We used CP2K 2026.2 with LDA to work out which strain along [100] under uniaxial stress gave SnPb2SeS2 (Imm2) a uniaxial stress of -1.453 GPa, allowing 0.100 GPa either way. Only the settings -2, -1, +1 and +2 % are admissible for the calculations.

Our first try was at +2 %, which came out at 1.386 GPa. Since more stretching needs more tensile stress, and our value was too high, we went to -1 % next. It came out at -0.713 GPa.

From the last two runs, a linear estimate gave about -2.1 %. We could not run exactly there, so we took -2 % and got -1.433 GPa. That was within the tolerance, so we stopped there.